**Exercise: tuning the density of NbVO5 (Cc) through the strain along [001] under uniaxial stress**

We want the strain along [001] under uniaxial stress at which NbVO5 (Cc) has a density of 4.447 g/cm³. A deviation of up to 0.006 g/cm³ is acceptable. The calculations use PET-OMat-S in UPET. Runs are possible only at the settings 0, +1.5, +3 and +4.5 %.

Start with a run at 0 %. This gives 4.489 g/cm³.

We have a value that is too high. It is known that stretching a crystal usually lowers its density. That points the search toward +1.5 %. With +1.5 % we obtain 4.448 g/cm³.

The value matches the target within the tolerance. The search is complete after two runs.